The target is an elastic constant C11 of 355.7 GPa for OsO2 (rutile), with a tolerance of 1.0 GPa. Runs with PBEsol in VASP are made at different values of the pressure until it is met. Runs can be carried out at 0, 2.5, 5 and 7.5 GPa, and at no other setting.

The search begins at 0 GPa, which yields 332.9 GPa.

The first run used an extreme setting, and its value was too low. Only settings on one side therefore remain. The next run uses 2.5 GPa. It gives 340.8 GPa.

Drawing a straight line through the two latest points places the target near 7.2 GPa. The run is made at 7.5 GPa, the nearest available setting, and gives 355.7 GPa.

With this value the target is reached within the tolerance. The search is complete.